Which biaxial strain in the (001) plane brings InSnTe2 (P4/mmm) to the set density

Goal: find the biaxial strain in the (001) plane at which the density of InSnTe2 (P4/mmm) reaches 6.641 g/cm³, within 0.010 g/cm³. Calculations with PBEsol in VASP 6.6.1 answer this. The settings open to us are limited to -1, -0.5, 0, +0.5 and +1 %.

Run one is at 0 % and gives 6.717 g/cm³. Stretching a crystal usually lowers its density. With the current value too high, that points to +1 %, which gives 6.611 g/cm³. Following a straight line through the last two runs, about +0.72 % should hit the target. At +0.5 %, the nearest setting available, the result is 6.668 g/cm³. No setting meets the target of 6.641 g/cm³. The results of +0.5 % and +1 %, neighbouring settings, lie on either side of it, but neither is within the tolerance. Closest is +0.5 %, with 6.668 g/cm³. A straight line between the two results reaches 6.641 g/cm³ at about +0.74 %.